We sought the thickness of a film with (110) faces at which the minimum direct gap of SnSeS (Imma) reaches 1.41 eV, within 0.03 eV, using HSE06@PBE calculations in GPAW 26.7.0. For the geometries, we relied on an earlier relaxation with PBE. Only the settings 5.4, 8.1, 10.8 and 13.5 Å are accessible in the present set of runs.

The first run, at 10.8 Å, gives 1.29 eV.

This is too low. Since one run does not show which direction to take, a second run was made at 8.1 Å, giving 1.42 eV.

This lies within the tolerance, and the search for 1.41 eV ended after two runs.